Calculations with PBE (VASP 6.6.1) are used to find the strain along [100] under uniaxial stress that brings the transverse strain of Al2GaInO6 (Cm) to -0.313 %, within 0.030 %. Calculations are available only at the following settings: -1, -0.5, +0.5 and +1 %.

Starting at -1 %, the calculation returns 0.346 %. The current value is too high. Since a crystal that is stretched in one direction usually shrinks across it, the next run uses -0.5 % and gives 0.164 %. The linear estimate is +0.81 %. The nearest setting, +1 %, is calculated next and gives -0.325 %. As this is within tolerance of the target value, no further runs are needed.